We look for the biaxial strain in the (100) plane that brings the strain normal to the plane of Ti4CN3 (Cmmm) to 0.3 %, allowing a tolerance of 0.1 %. The calculations use PBE in Quantum ESPRESSO. Calculations are available only at -1, -0.5, +0.5 and +1 %, so the answer has to be one of these settings.

The search opens with a run at +0.5 %, which gives −0.3 %. Because a crystal that is stretched in a plane usually gets thinner across it and the current value is too low, the search moves to −1 %. The result there is 0.6 %. From a straight line through the two latest points, the target should lie at roughly −0.50 %. A run at −0.5 %, the nearest setting to this, yields 0.3 %. This lies within the tolerance, so 0.3 % counts as reached after three runs in total.